## Electron affinity across films with (001) faces that contain oxygen: locating a wanted value

We look for a crystal among 10 films with (001) faces that contain oxygen with an electron affinity of 4.5 eV, to within 0.1 eV. Each candidate is calculated separately, using LDA in Quantum ESPRESSO 7.5. Earlier calculations have already provided the mean nearest-neighbour distance of these candidates. They are listed here.

```
candidate    crystal structure                    film  mean nearest-neighbour distance (Å)
Al2O3(001)                C2/m                  16.3 Å                               1.7614
WPbO4(001)              I4_1/a                  11.6 Å                               1.9063
ZrSO(001)                P2_13                   5.6 Å                               2.1032
AlGaO3(001)               C2/m                  11.0 Å                               1.8280
MgO(001)                     –  8 Å, Mg at the surface                               2.0743
LaTaO4(001)             P2_1/c                   7.6 Å                               1.9676
MgZnO2(001)                  –  8 Å, Zn at the surface                               2.0812
AgTcO4(001)             I4_1/a                  11.1 Å                               1.8366
MgCdO2(001)                  –  8 Å, Cd at the surface                               2.0866
SiO2(001)             P4_12_12                   5.1 Å                               1.5610
```

The search is guided by a trend seen in earlier results for films with (001) faces that contain oxygen. Those with a larger mean nearest-neighbour distance mostly have a smaller electron affinity.

For the first candidate, MgO(001), the calculation gives 1.8 eV.

That is too low, so the next candidate has a smaller mean nearest-neighbour distance: Al2O3(001), with 1.7614 Å. It gives 3.9 eV.

Since the value is too low, we pick SiO2(001), whose mean nearest-neighbour distance is smaller at 1.5610 Å. The calculation gives 4.5 eV.

SiO2(001) meets the target with 4.5 eV, after three runs.